This page tracks a search for the strain along [001] under uniaxial stress that brings the minimum direct gap of Zn3BeTe4 (Cm) to 1.61 eV within 0.01 eV, with each run done in SIESTA at the PBEsol+D3 level. Structure relaxation was done separately with PBE before the calculations shown here. Only the settings 0, +1, +2 and +3 % are available for runs, so the search is limited to these.

The search begins at 0 %, where the value is 1.66 eV. The first run used the setting at the very end of the range, and its result came out too high. That leaves only the settings on one side of it, so the next run used +2 %, which gave 1.56 eV. Drawing a straight line through the last two results puts the target near +1.0 %, so we run at +1 %, the closest setting available, and get 1.61 eV. This lies within the tolerance of the target, so the search ends here, after three runs.